Finding the biaxial strain in the (001) plane that gives Ba2HfTiO6 (P4mm) a chosen volume per atom

Our task is to find the biaxial strain in the (001) plane at which Ba2HfTiO6 (P4mm) has a volume per atom of 13.48 Å³, within 0.04 Å³. Calculations with PBEsol, run in VASP 6.6.1, will answer it. We can carry out runs at -3.6, -2.4, -1.2 and 0 % and at no other settings.

We begin at 0 % and obtain 13.61 Å³. So far the value is too high. Physics gives a clear hint here: stretching a crystal usually gives it more volume. Following that hint, we move to −2.4 % and obtain 13.23 Å³. Drawing a straight line through the last two results, we expect the target at roughly −0.8 %. We run at −1.2 %, the closest available setting, and obtain 13.41 Å³. Linear interpolation between −1.2 % and 0 % suggests the target of 13.48 Å³ would be reached at about −0.8 %, but that is not one of the available settings. Neither −1.2 % nor 0 % lands within the tolerance. The closer one is −1.2 %, which gives 13.41 Å³.

The table below lists all runs described above, in the order in which they were carried out.

| strain (%) | volume per atom (Å³) |
|---|---|
| 0 | 13.61 |
| −2.4 | 13.23 |
| −1.2 | 13.41 |